Using MACE-MPA-0 in MACE, we go through 9 crystals that contain carbon one at a time, looking for an elastic constant C13 of 26 GPa within 5 GPa.

From earlier calculations we already know the volume per atom of each candidate:

| candidate | structure | volume per atom (Å³) |
|---|---|---|
| LuFeBC | P4mm | 11.67 |
| Hf2Ta3C5 | I4/mmm | 11.64 |
| NbSi3Ge2C2 | P3m1 | 14.48 |
| MgGeSeC | R3m | 20.26 |
| Zr3Ta4C7 | R3m | 11.92 |
| HfCo3C2 | P6/mmm | 9.46 |
| Ti3Ta3Al2C4 | P-3m1 | 12.92 |
| ZrSi4C5 | R3m | 11.70 |
| Hf2AlC | P6_3/mmc | 16.58 |

We can use a trend from earlier results. For crystals that contain carbon, the elastic constant C13 is mostly lower where the volume per atom is larger.

The first candidate is HfCo3C2, and its elastic constant C13 comes out as 199 GPa. That is too high, so next we take a crystal with a larger volume per atom: MgGeSeC, whose volume per atom is 20.26 Å³. It gives 25 GPa. That is within the tolerance, so the search is over.